### A crystal with a set ionisation energy among films that contain oxygen

Which of 15 films that contain oxygen has an ionisation energy of 4.591 eV, within 0.200 eV? The ionisation energy is calculated for one candidate at a time, with PBE+D4 in VASP 6.6.1. Before these calculations, the geometries were relaxed with PBEsol. Earlier calculations give the band gap for every candidate. These values are listed here.

| candidate | crystal structure | film | band gap (eV) |
|---|---|---|---|
| KCaCO3F(11-20) | – | 8 Å, O at the surface | 3.92 |
| Bi2O3(010) | P2_1/c | 16.2 Å | 2.10 |
| Bi2TeO2(101) | I4/mmm | 3.8 Å | 0.97 |
| Bi2SeO2(101) | I4/mmm | 11.1 Å | 1.37 |
| K3Ca3C3S2O7F3(11-20) | – | 8 Å, S at the surface | 3.39 |
| GaInO3(0001) | R-3 | 9.4 Å | 1.94 |
| Au2O3(010) | Fdd2 | 9.6 Å | 0.22 |
| K3Ca3Se2C3O7F3(11-20) | – | 8 Å, Se at the surface | 2.80 |
| Ga2O3(0001) | R-3c | 6.7 Å | 3.15 |
| Al2O3(100) | C2/m | 11.5 Å | 4.43 |
| Na2LiN3O6(010) | Imm2 | 10.3 Å | 2.39 |
| CO2(001) | P4_12_12 | 5.6 Å | 5.39 |
| Si2N2O(110) | Cmc2_1 | 14.1 Å | 3.74 |
| SiO2(0001) | P3_221 | 10.9 Å | 3.78 |
| In2O3(110) | C2/m | 12.7 Å | 0.99 |

Known trend for films that contain oxygen: band gap and ionisation energy mostly rise together. The choice of candidates follows this.

Starting candidate: K3Ca3C3S2O7F3(11-20), with 5.532 eV. That is too high. Next comes a crystal with a smaller band gap: Na2LiN3O6(010), at 2.39 eV. It gives 5.173 eV. Drawing a straight line through the last two results gives a band gap of about 0.77 eV. Bi2TeO2(101), at 0.97 eV, is the nearest candidate left. Its result is 4.543 eV. This is the crystal that was looked for. The search ends here.